## Search for the thickness of a film with (110) faces at which TlBr (rock salt) reaches a target electron affinity

This section describes a search for the thickness of a film with (110) faces that brings the electron affinity of TlBr (rock salt) to 3.13 eV, with a tolerance of 0.04 eV. All runs use PBEsol in GPAW. Only the settings 4.6, 9.3, 13.9 and 18.6 Å are available for runs.

The initial setting is 4.6 Å, for which the calculation gives 2.37 eV. With the first run made at a limit of the range and its value too low, settings on only one side are left for consideration. 13.9 Å is selected next. The result is 2.99 eV. Moving on in the same direction, a run at 18.6 Å is made, giving 3.11 eV. The search therefore ends, the target of 3.13 eV having been reached within the tolerance after three runs.